**Selecting a crystal from cadmium vacancies by its defect formation energy**

In this section I try to find which of 15 cadmium vacancies has a defect formation energy of 3.181 eV to within 0.090 eV, calculating the defect formation energy of one candidate after another with PET-OMat-S+D3(BJ) in UPET. From earlier calculations, the outward shift of the neighbours is available for every candidate, as shown in the following table.

| candidate | crystal structure | defect | mean outward shift of neighbours (Å) |
|---|---|---|---|
| Cd8Te6SeS | Pmm2 | Cd vacancy (next to 2 Se and 2 Te), cell of 31 atoms | −0.318 |
| Ga2CdSe4 | I-4 | Cd vacancy, +3% biaxial strain in the (001) plane, cell of 34 atoms | −0.303 |
| Cd5HgS6 | Cm | Cd vacancy (site 1 of 5), cell of 23 atoms | −0.128 |
| Cd6Se5S | P3m1 | Cd vacancy (site 5 of 6), cell of 35 atoms | −0.222 |
| Cd3HgTe2Se2 | P3m1 | Cd vacancy (site 3 of 3), cell of 31 atoms | −0.239 |
| MgCd4Te4S | Cm | Cd vacancy (site 4 of 4), cell of 29 atoms | −0.430 |
| MgZnCdO3 | P3m1 | Cd vacancy (site 1 of 2), cell of 35 atoms | 0.095 |
| Cd3Te2Se | P3m1 | Cd vacancy (next to 4 Te), cell of 23 atoms | −0.283 |
| CdGeAs2 | I-42d | Cd vacancy, cell of 31 atoms | −0.393 |
| ZnCd3S4 | P3m1 | Cd vacancy (site 3 of 3), −2.4% biaxial strain in the (0001) plane, cell of 31 atoms | −0.266 |
| Zn4Cd2Te3S3 | Cm | Cd vacancy (next to 2 S and 2 Te), cell of 35 atoms | −0.426 |
| CdHg3Te4 | P-43m | Cd vacancy, cell of 31 atoms | −0.403 |
| Cd6SeS5 | Cm | Cd vacancy (site 4 of 6), cell of 23 atoms | −0.218 |
| Cd4TeSeS2 | R3m | Cd vacancy (next to 1 S and 3 Se), cell of 31 atoms | −0.262 |
| Cd5Se2S3 | R3m | Cd vacancy (site 1 of 5), cell of 29 atoms | −0.189 |

For cadmium vacancies, earlier results indicate that a larger outward shift of the neighbours usually goes together with a higher defect formation energy. This helped in deciding which candidate to try.

Starting with the Cd vacancy in Cd4TeSeS2, the defect formation energy comes out as 2.776 eV.

The value is below the target, so the search moves to a candidate with a larger outward shift of the neighbours. This is the Cd vacancy in Cd5Se2S3, whose outward shift of the neighbours is −0.189 Å, and it gives 3.649 eV.

A linear estimate from the last two results places the target near an outward shift of the neighbours of −0.228 Å. Among the candidates left, the Cd vacancy in Cd6Se5S is closest at −0.222 Å, and its result is 3.132 eV.

Since this result lies within the tolerance, this crystal is the one being looked for, and the search was complete after three runs.